**Setting the volume per atom of NbSiAs (P4/nmm) by adjusting the biaxial strain in the (001) plane**

At which biaxial strain in the (001) plane does NbSiAs (P4/nmm) attain a volume per atom of 15.50 Å³ within 0.04 Å³? I address this question with PBE in Quantum ESPRESSO 7.5. For this question I was limited to -3.6, -2.4, -1.2 and 0 %.

At 0 %, the first calculation yields 16.35 Å³. At this point my result was too high. It is known that stretching a crystal usually gives it more volume, so the next setting I chose was -2.4 %, and it yielded 15.78 Å³. Drawing a straight line through the two most recent results, I place the target at about -3.6 %. The calculation at -3.6 %, the closest setting available, yields 15.52 Å³. This is close enough to 15.50 Å³ to meet the tolerance, and I stopped there.

For completeness, I list every run in the sequence in which it was carried out.

```
strain (%)  volume per atom (Å³)
0                          16.35
-2.4                       15.78
-3.6                       15.52
```